I searched 14 crystals that contain phosphorus for a minimum optical phonon frequency of 35.7 cm⁻¹, allowing 3.0 cm⁻¹. The calculations were made with PET-OMAD-S in UPET, one candidate after another. From earlier calculations, the bulk modulus of every candidate is already known. The values are as follows.

| candidate | structure | bulk modulus (GPa) |
|---|---|---|
| Al2In4SbP5 | Pm | 64 |
| LuPO4 | I4_1/amd | 116 |
| Al7InAs3P5 | Cm | 74 |
| TaNb2P3 | C2 | 185 |
| SrAgP | P6_3/mmc | 60 |
| BaSrPd4P4 | C2/m | 109 |
| InCuSn2P4 | I-4 | 71 |
| Ta2AsP | Imm2 | 191 |
| AlIn2Sb2P | P3m1 | 50 |
| AlIn4P5 | I-4 | 68 |
| Al2PN | R-3m | 158 |
| Ga3BiP2 | I-4m2 | 62 |
| Al3P2N | Cmc2_1 | 110 |
| Al8AsP7 | Cm | 72 |

To choose the next candidate, I relied on earlier results for crystals that contain phosphorus: those with a higher bulk modulus mostly show a higher minimum optical phonon frequency. For Al7InAs3P5, the first candidate, the result was 52.4 cm⁻¹. The result being too high, the next candidate was SrAgP, which has a lower bulk modulus (60 GPa). It gave 78.1 cm⁻¹. This went against the rule of thumb: with SrAgP, the value moved further from the target. Evidently the bulk modulus is not the only factor, and I continued. To bring the value down, the next crystal needed a lower bulk modulus. I took AlIn2Sb2P, with 50 GPa, and the result was 37.3 cm⁻¹. This is the crystal I was looking for, so the search ends here.